For MnFe2Ni9 (P4/mmm) we set out to find the biaxial strain in the (001) plane at which its volume per atom reaches 11.136 Å³, within 0.010 Å³, by calculation with MEAM in LAMMPS. The calculations could only be carried out at -1, -0.5, 0, +0.5 and +1 %, so the answer has to be read from these settings.

The first run, at +1 %, gave 11.359 Å³. Since stretching a crystal usually gives it more volume, and the value found so far was too high, the search shifted to 0 %, where the result was 11.251 Å³. Drawing a straight line through the two most recent results puts the target near -1.06 %. We therefore chose -1 %, which is as close as the settings allow, and found 11.141 Å³. Since this is within the tolerance, the search was complete.